At what pressure does the melting point of WSi2 (I4/mmm) reach 2752.18 K, within 30.00 K? Calculations with r2SCAN in VASP answer this question. Melting points come from a machine-learned potential, with a correction to r2SCAN. The settings open to calculation are 0, 5, 10 and 15 GPa.

The search starts at 0 GPa, where the value is 2248.85 K. With the first run at the edge of the range and its value too low, one side of the range is closed. The next run is at 5 GPa. Its value is 2541.91 K. A straight line through the last two runs reaches the target at about 8.6 GPa. The nearest available setting is 10 GPa, and it gives 2765.37 K. This value is close enough to the target of 2752.18 K. No further run is needed.